Which share of Ga replaced by In brings the lattice parameter a of GaSe (single layer) to 3.89 Å, within 0.01 Å? Calculations with PBEsol in GPAW can answer this. It should be said that the calculations are restricted to 0, 33.3, 66.7, 83.3 and 100 %.

At 33.3 %, the calculation gives 3.82 Å.

Too low, but with only one run the direction is unknown. A run at 66.7 % gave 3.89 Å.

With the result inside the tolerance, the search stops at this point.